## Target minimum direct gap in crystals that contain boron

Goal: find, among 15 crystals that contain boron, a crystal whose minimum direct gap is within 0.300 eV of 5.156 eV. The minimum direct gap of each candidate is calculated separately with r2SCAN+D3(BJ) in GPAW. Before the property calculations, each structure was relaxed with PBEsol.

Known values of mean atomic mass for all candidates:

| candidate | structure | mean atomic mass (u) |
|---|---|---|
| NaBF4 | Cmcm | 18.30 |
| AlBP2 | P-4m2 | 24.93 |
| B2Te5 | I4/m | 94.23 |
| InBAsP | Pmn2_1 | 57.88 |
| AlBP2 | P3m1 | 24.93 |
| BP | zinc blende | 20.89 |
| Ga2BSbAs2 | I-4m2 | 70.31 |
| GaBP2 | P3m1 | 35.62 |
| B3SbAsP | Cm | 43.35 |
| NaBH4 | Cmcm | 6.31 |
| NaBBr4 | Cmcm | 58.90 |
| AlBN2 | Pmc2_1 | 16.45 |
| AlBAsN | R3m | 31.68 |
| NaBCl4 | Cmcm | 29.27 |
| GaBP2 | P-4m2 | 35.62 |

The search draws on a trend seen earlier for crystals that contain boron: a higher mean atomic mass mostly comes with a smaller minimum direct gap.

1. For BP, the first candidate, the minimum direct gap comes out at 3.613 eV.
2. Below target, so the search moves to AlBN2, with a lower mean atomic mass (16.45 u), and obtains 5.216 eV.

The search therefore ends: this is the crystal sought.